The question to be answered is which of 11 crystals of space group P4/mmm has a net spin moment per atom of 1.240 μB, within 0.070 μB. The net spin moment per atom is calculated for one candidate at a time with LAK in VASP. Prior to these calculations, each crystal structure was relaxed with PBEsol.

The following values of the density of states near the Fermi level are available from earlier calculations.

\begin{tabular}{lr}
\hline
candidate & DOS within 0.2 eV of the Fermi level (states/eV per atom) \\
\hline
Fe3Co & 0.30 \\
In2CoCu & 0.39 \\
FePbO2 & 0.24 \\
La2AlFeO6 & 0.23 \\
AlFe2Co & 0.78 \\
MnCo2Ni & 0.57 \\
MnCoNi6 & 0.78 \\
Mn2Co5Pt & 0.67 \\
Sr2Ir2O5 & 0.29 \\
Ni5Pd2Pt & 1.04 \\
Sr2NbRuO6 & 0.13 \\
\hline
\end{tabular}

Earlier results for crystals of space group P4/mmm show a tendency for a higher density of states near the Fermi level to go with a larger net spin moment per atom, and this tendency guides the search.

The search is begun with In2CoCu, for which 0.263 μB is obtained. As the result is too low, MnCoNi6 is taken next, its density of states near the Fermi level of 0.78 states/eV per atom being higher. The calculation gives 1.288 μB. This result is within the tolerance of the target, so the search among the crystals is complete.